We search 11 crystals that contain silicon for one with a minimum direct gap of 3.144 eV to within 0.200 eV. Candidates are calculated one after another using LDA in VASP. The table below lists the formation energy of the candidates, as obtained in earlier calculations.

| candidate | formation energy (eV/atom) |
|---|---|
| Si3N4 (P6_3/m) | -1.47 |
| TiSi3O8 (P3) | -3.14 |
| Hf3Si5C8 (P-4) | -0.05 |
| Si2GeN4 (P2_1/m) | -1.10 |
| SiS2O6 (P2_1/c) | -1.97 |
| Mg2SiGeN4 (P2_1) | -1.21 |
| La2Si3O9 (P6_3/m) | -3.46 |
| Hf3Si3N8 (Imm2) | -1.44 |
| Zr3Si5C8 (P-4) | 0.00 |
| HfSiO4 (I-4m2) | -3.37 |
| Mg2SiSnN4 (I-4) | -1.05 |

The choice of the next candidate follows a tendency seen in earlier results for crystals that contain silicon, where a higher formation energy mostly goes with a smaller minimum direct gap.

1. We start with Hf3Si3N8, which gives 2.060 eV.
2. With the result below the target, we continue with SiS2O6, whose formation energy is lower at -1.97 eV/atom. It gives 5.223 eV.
3. From the last two results, a linear estimate suggests a formation energy of about -1.62 eV/atom. We therefore calculate Si3N4, whose formation energy of -1.47 eV/atom is the closest left, and obtain 4.402 eV.

For the wanted crystal, the guiding rule and the computed results point to a formation energy in the range from -1.47 eV/atom to -1.44 eV/atom. None of the candidates not yet tried lies within that range, and so the search stops after the three runs. The nearest value we obtained was 2.060 eV, for Hf3Si3N8.